## Matching a set elastic constant C33 among crystals that contain zinc

This search covers 11 crystals that contain zinc. It seeks an elastic constant C33 of 133 GPa (tolerance 2 GPa) and calculates it with Stillinger-Weber in LAMMPS 22 Jul 2025 for one candidate at a time. Earlier calculations give the following mean nearest-neighbour distance for the candidates.

| candidate | structure | mean nearest-neighbour distance (Å) |
|---|---|---|
| Zn2CdHgSe4 | P3m1 | 2.507 |
| Zn2Hg2TeSe2S | P3m1 | 2.510 |
| Zn4HgSeS4 | R3m | 2.375 |
| Zn2Cd2Te3Se | P3m1 | 2.629 |
| Zn4HgSe2S3 | R3m | 2.401 |
| Zn5Cd2Te7 | R3m | 2.659 |
| Zn5CdSe6 | P3m1 | 2.462 |
| Zn3HgTe4 | P3m1 | 2.656 |
| ZnCd3Se3S | R3m | 2.488 |
| Zn3Hg3TeSe3S2 | P31m | 2.472 |
| Zn6Te5Se | P31m | 2.566 |

Guide for crystals that contain zinc, from earlier results: a larger mean nearest-neighbour distance mostly comes with a lower elastic constant C33.

The first candidate is ZnCd3Se3S. Its elastic constant C33 comes out at 114 GPa. The result falls short, so the search moves to a smaller mean nearest-neighbour distance: Zn4HgSe2S3 (2.401 Å) yields 133 GPa. That matches the target of 133 GPa, so this is the crystal sought. The search ends after two runs.